Goal: a maximum gap near the Fermi level of 0.970 eV (tolerance 0.100 eV) among 9 boron-doped crystals. Method: PBEsol in VASP 6.6.1, one candidate per run. Earlier calculations provide the distance to the site's neighbours for all candidates. I list them here.

```
candidate,crystal structure,defect,mean distance to neighbours (Å)
BeO,P4_2/mnm,"B-doped, cell of 32 atoms",1.51
LuNbSi2O8,I-4m2,"B-doped, cell of 36 atoms",1.51
Al5InN6,Cm,"B-doped, cell of 24 atoms",1.70
Si2GeN4,Cc,"B-doped, cell of 28 atoms",1.59
Si3GeC4,P3m1,"B-doped, cell of 32 atoms",1.96
Si4Ge,R-3m,"B-doped, cell of 30 atoms",2.10
ZrSiO4,F-43m,"B-doped, cell of 24 atoms",1.46
Si2GeSnO8,P1,"B-doped, cell of 24 atoms",1.46
LaCO,C2/m,"B-doped, cell of 24 atoms",1.37
```

Earlier results for boron-doped crystals link the two properties: a larger distance to the site's neighbours mostly means a smaller maximum gap near the Fermi level. I pick the candidate accordingly.

I began with B-doped Si2GeN4, whose maximum gap near the Fermi level I calculated as 3.294 eV.

The result is above the target. Next came B-doped Si3GeC4, with a larger distance to the site's neighbours of 1.96 Å, which gave 1.655 eV.

Since the value exceeds the target, I took B-doped Si4Ge, whose distance to the site's neighbours is larger at 2.10 Å. The result was 0.350 eV.

I stopped after three runs without finding the crystal. Given the search rule and my results, its distance to the site's neighbours should lie between 1.96 Å and 2.10 Å, and every untried candidate falls outside that range. The best I reached was 0.350 eV for B-doped Si4Ge.